A screen of phosphorus-doped crystals for a given maximum gap near the Fermi level

This record asks which of 12 phosphorus-doped crystals has a maximum gap near the Fermi level of 0.42 eV, to within 0.03 eV. The maximum gap near the Fermi level is calculated for one candidate at a time with r2SCAN in the unnamed code.

Previous calculations supply the change in volume per atom of each candidate, shown in the table that follows.

| candidate | crystal structure | defect | change in volume (%) |
|---|---|---|---|
| CdHgS2 | Pna2_1 | P-doped, cell of 32 atoms | -0.161 |
| LiNbO2 | P6_3/mmc | P-doped, cell of 32 atoms | 5.683 |
| TiSiC2 | R3m | P-doped, cell of 48 atoms | 2.067 |
| SiGe4 | R-3m | P-doped, cell of 70 atoms | 0.368 |
| SiC | C2/m | P-doped, cell of 72 atoms | -0.414 |
| TiZnO3 | R3c | P-doped, cell of 40 atoms | 4.296 |
| ZnGa2S4 | P-42m | P-doped, cell of 28 atoms | 0.788 |
| SiGe | wurtzite | P-doped, cell of 36 atoms | -0.794 |
| GaAgO2 | Pna2_1 | P-doped, cell of 32 atoms | 2.184 |
| PbSe | rock salt | P-doped, cell of 32 atoms | -1.320 |
| PtSn3SeS7 | R3m | P-doped, cell of 48 atoms | 0.184 |
| TiO2 | P4_2/mnm | P-doped, cell of 24 atoms | 9.265 |

The choice was guided by earlier results for phosphorus-doped crystals: where the change in volume per atom is larger, the maximum gap near the Fermi level is mostly larger as well. The search begins with P-doped CdHgS2, whose maximum gap near the Fermi level comes out at 0.64 eV. To bring the value down, a candidate with a smaller change in volume per atom is needed. P-doped SiGe, whose change in volume per atom is -0.794 %, gives 0.37 eV. With the result too low, the next choice is P-doped SiC, which has a larger change in volume per atom (-0.414 %). The calculation gives 0.43 eV. This crystal meets the target within the tolerance, and the search finished after three runs.